## The biaxial strain in the (0001) plane at which KNbO3 (R3m) reaches a given band gap

This part of the data set asks at which biaxial strain in the (0001) plane the band gap of KNbO3 (R3m) reaches 2.52 eV, within 0.01 eV. The answer comes from calculations with PBE in VASP. Calculations exist at -0.8, 0, +0.8 and +1.6 %. Settings in between were not run.

At 0 %, the first calculation gives 2.46 eV. Since the value is too low and the direction is not yet known, a second run is made at -0.8 %. The result is 2.40 eV. A linear estimate from the last two runs gives about +0.80 %. The next run is therefore at +0.8 %, the nearest available setting, and the result is 2.52 eV. That lies close enough to the target of 2.52 eV, so no further runs are needed.